### Which of the sulfur-doped crystals has the wanted substitution energy

Among 15 sulfur-doped crystals, which has a substitution energy of 4.54 eV? We accept a deviation of 0.30 eV. The substitution energy comes from HSE06 calculations in the unnamed plane-wave code, one candidate at a time. From earlier calculations, the candidates have these distances to the site's neighbours:

```
candidate,crystal structure,defect,mean distance to neighbours (Å)
BaCu4As2,R-3m,"S-doped, cell of 28 atoms",2.69
MgAl2O4,Cmcm,"S-doped, cell of 70 atoms",2.20
MgSiO3,Pnma,"S-doped, cell of 40 atoms",2.19
Cu2ZnSnSe4,I-4,"S-doped, cell of 40 atoms",2.37
Al2CuAgTe4,I-4,"S-doped, cell of 32 atoms",2.41
La2BiO2,I4/mmm,"S-doped, cell of 25 atoms",2.64
ZnCu2SiTe4,I-42m,"S-doped, cell of 32 atoms",2.35
Zr3InN2,P6_3/mmc,"S-doped, cell of 36 atoms",2.47
LaVO4,P2_1/c,"S-doped, cell of 24 atoms",2.10
Ti8C5,R-3m,"S-doped, cell of 26 atoms",2.26
Ga2In5As5P2,R3m,"S-doped, cell of 42 atoms",2.61
Sr3Al2O6,I4/mmm,"S-doped, cell of 44 atoms",2.22
InAgSe2O8,C2/m,"S-doped, cell of 48 atoms",2.11
Ba2LaNbO6,C2/m,"S-doped, cell of 40 atoms",2.49
ZnAl2O4,spinel,"S-doped, cell of 28 atoms",2.22
```

In sulfur-doped crystals, a larger distance to the site's neighbours tends to come with a lower substitution energy. Earlier results show this, and it steers the next pick.

S-doped MgAl2O4 is tried first. Its substitution energy is 5.99 eV. Since the value is too high, the next candidate has a larger distance to the site's neighbours. That is S-doped ZnCu2SiTe4, with 2.35 Å. Its result is -0.39 eV. The value is too low. Next comes S-doped ZnAl2O4, whose distance to the site's neighbours is smaller, at 2.22 Å. It gives 4.79 eV. The target was 4.54 eV, and this crystal meets it. We stop after three runs.